At what biaxial strain in the (100) plane does SnSiO4 (Cmmm) get a minimum optical phonon frequency of 102.5 cm⁻¹, within 3.0 cm⁻¹? Calculations with PBEsol in VASP 6.6.1 answer that. Runs were only possible at -4.5, -3, -1.5 and 0 %, so the answer is limited to those points.

Starting at −1.5 %, the result is 125.3 cm⁻¹.

To see which way to go from a value that is too high, a second run at −4.5 % is needed. It gives 95.3 cm⁻¹.

The runs at −4.5 % and −1.5 % fall on either side of the target. Going to −3 %, between the two, gives 112.6 cm⁻¹.

The search ends without a match. Results for −4.5 % and −3 % bracket 102.5 cm⁻¹, yet both miss the tolerance. Of the two, −4.5 % is closer (95.3 cm⁻¹). A linear estimate puts the target at about −3.9 %.

If you want to check the numbers, every run is in the table below, in the order of the steps above.

| strain (%) | min. optical phonon at Γ (cm⁻¹) |
|---|---|
| −1.5 | 125.3 |
| −4.5 | 95.3 |
| −3 | 112.6 |